# How the biaxial strain in the (0001) plane must be set to reach the wanted volume per atom in Ga2In5As6P (R3m)

Task: determine the biaxial strain in the (0001) plane for which the volume per atom of Ga2In5As6P (R3m) equals 25.6 Å³ to within 0.1 Å³, using PBEsol calculations in VASP. Calculations can only be run at the following settings: -1.5, -0.75, 0, +0.75 and +1.5 %.

A first calculation at 0 % yields 26.2 Å³.
The value so far is too high. Since stretching a crystal usually gives it more volume, the next setting to try is -0.75 %, which gives 26.0 Å³.
A straight line through the two latest results meets the target near -2.25 %, so the next run is at -1.5 %: 25.7 Å³.
This is within the tolerance of the target, so the search ends here.